I used PET-OMat-S+D3(BJ) in UPET 0.3.1 to find which of 14 crystals of space group P2/m that contain sulfur reaches a shear modulus of 25.49 GPa. The tolerance was 1.00 GPa, and each run covered one candidate. The mean nearest-neighbour distance of every candidate is already known from earlier calculations. I have listed them below.

| candidate | mean nearest-neighbour distance (Å) |
|---|---|
| PtSnS4 | 2.425 |
| ZrSn3S8 | 2.570 |
| ZrSiS4 | 2.386 |
| Sb4Se3S3 | 2.743 |
| ZrHf2TiS8 | 2.493 |
| HfSnSe2S2 | 2.604 |
| Ca2Mg4Se3S3 | 2.692 |
| ZrSnSe2S2 | 2.622 |
| GeSnS4 | 2.461 |
| FeSeS | 2.266 |
| Ga4TeSe2S | 2.455 |
| BiSbSe2S | 2.819 |
| ZrSnS4 | 2.557 |
| HfPtS4 | 2.441 |

Earlier results for crystals of space group P2/m that contain sulfur show that those with a larger mean nearest-neighbour distance mostly have a lower shear modulus. I used that to choose among the candidates.

I started with PtSnS4, which gives 31.34 GPa.

That is too high. So the next candidate has a larger mean nearest-neighbour distance: GeSnS4, at 2.461 Å. It gives 22.02 GPa.

Too low, so I picked HfPtS4, whose mean nearest-neighbour distance is smaller at 2.441 Å. Its result is 25.66 GPa.

That settles it, after three runs in total.